# Searching films with (11-20) faces for a target electron affinity

Among 11 films with (11-20) faces, we are looking for an electron affinity of 2.3 eV, within 0.1 eV, calculating one candidate after another with PBE in GPAW. Before these calculations, we relaxed all structures with PBEsol. Here is the band gap of every candidate, as found in earlier calculations.

\begin{tabular}{lrrr}
\hline
candidate & crystal structure & film & band gap (eV) \\
\hline
NaTlF2(11-20) & R-3m & 7.0 Å & 3.1 \\
Al2InAs3(11-20) & P3m1 & 8.2 Å & 1.1 \\
MgZn2Te3(11-20) & P3m1 & 6.5 Å & 1.8 \\
Cd2HgTe2Se(11-20) & P3m1 & 6.7 Å & 1.3 \\
GaTlAsP(11-20) & P3m1 & 6.1 Å & 0.5 \\
ZnSe(11-20) & wurtzite & 7.9 Å & 2.2 \\
SnPbTeSe(11-20) & R3m & 6.6 Å & 0.4 \\
Zn2SeS(11-20) & R3m & 7.8 Å & 2.3 \\
Al2SbP(11-20) & R3m & 8.2 Å & 0.9 \\
HgZnTe2(11-20) & R3m & 6.7 Å & 1.2 \\
InAlN2(11-20) & R3m & 6.6 Å & 1.1 \\
\hline
\end{tabular}

Earlier results for films with (11-20) faces show that those with a larger band gap mostly have a smaller electron affinity. We use this to guide the choice.

1. Our first calculation, for SnPbTeSe(11-20), gives 4.0 eV.
2. The result is above the target, so the next pick has a larger band gap. That is ZnSe(11-20), with 2.2 eV, and it gives 3.6 eV.
3. Too high. Going to a larger band gap, we tried NaTlF2(11-20) (3.1 eV) and got 2.2 eV.

That matches the target of 2.3 eV, so this crystal is our answer and the search is done.